# Screening crystals that contain indium by effective hole mass

The search is among 12 crystals that contain indium. The target is an effective hole mass of 0.420 mₑ, within 0.030 mₑ. Calculations are made singly, with LDA in CP2K 2026.2. Values of band gap from earlier calculations are available for all candidates. They are shown here.

<table>
<tr><th>candidate</th><th>band gap (eV)</th></tr>
<tr><td>Na2In3AgS6 (C2/m)</td><td>0.6</td></tr>
<tr><td>Al2InB3N6 (P31m)</td><td>3.2</td></tr>
<tr><td>Y2AlInN4 (P2/m)</td><td>1.4</td></tr>
<tr><td>YGa2InO6 (R3)</td><td>2.4</td></tr>
<tr><td>Al5InAs6 (C222)</td><td>1.5</td></tr>
<tr><td>Al3Ga2In3As8 (Pm)</td><td>0.6</td></tr>
<tr><td>In4SeS3 (Pm)</td><td>0.5</td></tr>
<tr><td>ScAlGaInN4 (Cm)</td><td>1.8</td></tr>
<tr><td>In2TeS (Pmn2_1)</td><td>0.5</td></tr>
<tr><td>GaInSe2 (P-6m2)</td><td>0.4</td></tr>
<tr><td>In2BN3 (P3m1)</td><td>0.5</td></tr>
<tr><td>Sc3GaIn2N6 (P3m1)</td><td>1.0</td></tr>
</table>

Among crystals that contain indium, a larger band gap has mostly been found together with a larger effective hole mass. The choice of candidates is guided by this.

First, Al2InB3N6 is calculated. The result is 0.912 mₑ. The value is too high. The next candidate, ScAlGaInN4, has a smaller band gap (1.8 eV). For it, 0.594 mₑ is obtained. A straight line through the last two results puts the target at a band gap of about 1.0 eV. Of the crystals left, Sc3GaIn2N6 comes nearest, with 1.0 eV. It gives 0.589 mₑ. Too high a value is found. Next comes Na2In3AgS6, whose band gap is smaller, at 0.6 eV. The result is 0.429 mₑ. This is the crystal that was looked for, and the search ends.